Target: a maximum lasting d-shell moment of 1.40 μB, within 0.10 μB. The candidates are 12 crystals of the Cu3Au type. Their maximum lasting d-shell moment is calculated one by one with PBEsol+DMFT in w2dynamics. Relaxation of the structures was done first, with r2SCAN. DMFT describes the paramagnet at 600 K. For each candidate, the maximum instantaneous d-shell moment is known from previous calculations. The table collects these values.

| candidate | max. instantaneous moment of a d shell (μB) |
|---|---|
| TiNi3 | 1.61 |
| CoPt3 | 1.98 |
| CrRh3 | 2.83 |
| FeNi3 | 2.77 |
| Mn3Ge | 3.20 |
| CoNi3 | 1.80 |
| TaRu3 | 1.55 |
| FePt3 | 3.06 |
| PtRh3 | 1.32 |
| PtRu3 | 1.59 |
| GaFe3 | 2.32 |
| FePd3 | 3.12 |

The candidates are crystals of the Cu3Au type. For such crystals of the Cu3Au type, earlier results link a larger maximum instantaneous d-shell moment with a larger maximum lasting d-shell moment in most cases. The choice relies on this link.

The search starts with PtRu3. The result is 0.14 μB. The value falls short. A larger maximum instantaneous d-shell moment should help. GaFe3 has 2.32 μB and gives 1.77 μB. The last two results suggest, on a straight line, a maximum instantaneous d-shell moment of about 2.15 μB. The nearest candidate still open is CoPt3 (1.98 μB). Its result is 1.76 μB. This lies above the target. The search moves to a smaller maximum instantaneous d-shell moment. The candidate is CoNi3 (1.80 μB), and it gives 1.42 μB. That is the crystal looked for. No further candidates are needed.